Search for the thickness of a film with (10-10) faces that gives Ru (hcp) the wanted density of states near the Fermi level

The aim is to find the thickness of a film with (10-10) faces at which Ru (hcp) has a density of states near the Fermi level of 1.26 states/eV per atom (within 0.02 states/eV per atom), using LDA calculations carried out with GPAW. Runs are restricted to 4.6, 7, 9.3 and 11.6 Å.

A value of 1.12 states/eV per atom is obtained in the first run, at 11.6 Å.

At the outermost setting the value already fell short of the target, which leaves settings on one side only. Of these, 7 Å is run next, with a result of 1.38 states/eV per atom.

The target lies between the results at 7 Å and 11.6 Å, so the next run is at 9.3 Å, between the two, and gives 1.25 states/eV per atom.

With this value inside the tolerance, the search is complete.